At which share of Zn replaced by Mg does the lattice parameter b of Zn2HgSe3 (Imm2) come to 12.2800 Å, within 0.0200 Å? This was answered with PBEsol calculations in VASP 6.6.1. Runs were possible only at 0, 25, 50, 75 and 100 %.

The search started at 50 %, which gave 12.5024 Å.

One run above the target left the direction open, so the next was made at 0 %. It gave 12.2854 Å. The result fell inside the tolerance, so no further runs were made. The search took two runs.